This section searches for the biaxial strain in the (001) plane that gives Na2MgZnAs2 (P-4m2) a mean nearest-neighbour distance of 2.7139 Å, with a tolerance of 0.0005 Å. All runs use LDA, as implemented in SIESTA. Calculations are available only at -2, -1, 0, +1 and +2 %.

We start at 0 %, which gives 2.7160 Å.

It is known that stretching a crystal usually moves its atoms apart. With the value so far too high, the search moves to −1 %, which yields 2.7136 Å. This meets the target of 2.7139 Å within the tolerance, and no further runs are needed.